The question is which of 11 crystals that contain zinc has a minimum direct gap of 1.865 eV, within 0.200 eV. The minimum direct gap is calculated for one candidate at a time, with GLLB-SC in GPAW 26.7.0. The geometries come from an earlier relaxation with PBEsol, a separate method.

We know the mean atomic mass of each candidate in advance. The table shows these values.

| candidate | structure | mean atomic mass (u) |
|---|---|---|
| ZnCdSnO4 | Imma | 51.50 |
| ZnSO4 | F-43m | 26.91 |
| ZnTe | P6_3mc | 96.49 |
| MgZn2S3 | P3m1 | 41.87 |
| ZnCd4Se2S3 | Imm2 | 76.91 |
| CdZnS2 | P3m1 | 60.48 |
| MgZn5Te6 | P3m1 | 93.07 |
| ZnSiAs2 | I-42d | 60.83 |
| MgZnHgS3 | P3m1 | 64.41 |
| LiZnPO4 | I-4 | 23.90 |
| MgZn2O3 | I-4m2 | 33.84 |

Among crystals that contain zinc, a higher mean atomic mass mostly goes with a smaller minimum direct gap. Earlier results show this. We use it to choose the next candidate.

The first candidate is MgZnHgS3. Its minimum direct gap comes out at 2.124 eV. The value is too high. We therefore choose a crystal with a higher mean atomic mass. That crystal is ZnCd4Se2S3, with 76.91 u. It gives 1.784 eV. This is within the tolerance of the target. This crystal is the one we were looking for.